# Tuning TaNbN (P31m) to a target lattice parameter a by way of the share of N replaced by C

Target: a lattice parameter a of 5.300 Å for TaNbN (P31m), within 0.006 Å, to be reached by adjusting the share of N replaced by C. Runs use PBEsol in VASP 6.6.1. Possible settings: 0, 33.3, 66.7 and 100 % only.

A first calculation at 66.7 % yields 5.340 Å.

Too high, with no direction known from one run. Second run at 33.3 %: 5.300 Å.

This is within the tolerance, so the search ends.